Goal: a band gap of 1.4 eV, within 0.1 eV, among 8 crystals of space group Cm. Candidates are run singly with revPBE+D3(BJ) in CP2K.

For each candidate, the formation energy is available from earlier calculations. The values are as follows.

| candidate | formation energy (eV/atom) |
|---|---|
| Ge2SnPbAs2P2 | 0.02 |
| In6Te2C3S | 0.42 |
| In6TeC3S2 | 0.32 |
| AlGa3In2P6 | -0.34 |
| AlIn2AsP2 | -0.26 |
| Ga2AsP | -0.34 |
| GaIn2BiSb2 | 0.01 |
| GaAlP2 | -0.50 |

In earlier results for crystals of space group Cm, the formation energy and the band gap mostly move in opposite directions. A candidate with a higher formation energy is therefore expected to have a smaller band gap.

Candidate one, AlIn2AsP2, yields 1.0 eV. AlGa3In2P6 follows, chosen for its lower formation energy of -0.34 eV/atom. Result: 1.4 eV. The target is met within the tolerance, and this crystal ends the search.